The question addressed was at what pressure the minimum optical phonon frequency of Al2O3 (R-3c) would be 336.9 cm⁻¹, with a tolerance of 2.0 cm⁻¹. It was answered by a series of PET-MAD-S 1.6 calculations in UPET 0.3.1. Only the settings 0, 5, 10 and 15 GPa were accessible to the calculations.

The first run, at 0 GPa, gave 302.6 cm⁻¹.

Because the opening run sat at an extreme of the range and its result fell short of the target, the search continued from the one side left open. Setting 10 GPa was tried next and yielded 326.2 cm⁻¹.

The last two results, joined by a straight line, pointed to roughly 14.5 GPa. Since 15 GPa was the nearest available setting, the run was made there, giving 335.7 cm⁻¹.

This value satisfied the tolerance set for the target, and the search finished after three runs in total.